# Worked example: finding the pressure at which Ba2SrO3 (Cmcm) reaches a chosen minimum optical phonon frequency

In this exercise we ask at which pressure the minimum optical phonon frequency of Ba2SrO3 (Cmcm) reaches 90.82 cm⁻¹, within 0.50 cm⁻¹. We answer it with PBEsol calculations in the unnamed plane-wave code. For this exercise, a calculation can be done at 0, 1.5, 3, 4.5 and 6 GPa, but not in between or beyond these values.

Run one is at 0 GPa and yields 87.02 cm⁻¹. We began at one end of the range and got a value below the target. The search can only continue in one direction now. Trying 1.5 GPa gives 90.49 cm⁻¹. This is within the tolerance, so the search ends here.